The aim was to find which of 12 films with (10-10) faces has an ionisation energy of 4.83 eV, within 0.09 eV. Candidates were calculated one after another using PBEsol in the unnamed code.

The table below lists the band gap of each candidate, taken from earlier calculations.

```
candidate             crystal structure                     film  band gap (eV)
WTeO6(10-10)                        R-3                    5.9 Å          1.972
In2S3(10-10)                       R-3c                    5.7 Å          1.895
AlAs(10-10)                    wurtzite                   13.9 Å          1.408
GaIn5N6(10-10)                     P31m                   15.6 Å          0.327
Al4SbAs3(10-10)                       –  14 Å, Sb at the surface          0.615
MgZnO2(10-10)                      R-3m                    4.3 Å          0.943
MgCd5SeS5(10-10)                   P31m                   18.6 Å          1.604
BaNaP(10-10)                      P-62m                   13.6 Å          0.619
Zn2CdHg3Se3S3(10-10)               P31m                   12.4 Å          0.986
AlGa3In2N6(10-10)                  P31m                    9.9 Å          1.220
Zn6As3BrCl2(10-10)                 P31m                   12.3 Å          0.643
Sn3Te2Se(10-10)                   P-3m1                    7.6 Å          0.414
```

Earlier results for films with (10-10) faces show that those with a larger band gap mostly have a higher ionisation energy. This trend guides the choice of candidates. We started with WTeO6(10-10), which gave 8.56 eV. To lower the result, the next candidate needed a smaller band gap. Al4SbAs3(10-10), with 0.615 eV, gave 4.48 eV. A straight line through the last two results puts the target at a band gap of about 0.731 eV. Of the remaining candidates, Zn6As3BrCl2(10-10) comes nearest, at 0.643 eV, and it gave 4.89 eV. It is therefore the crystal that was looked for. The search required three runs.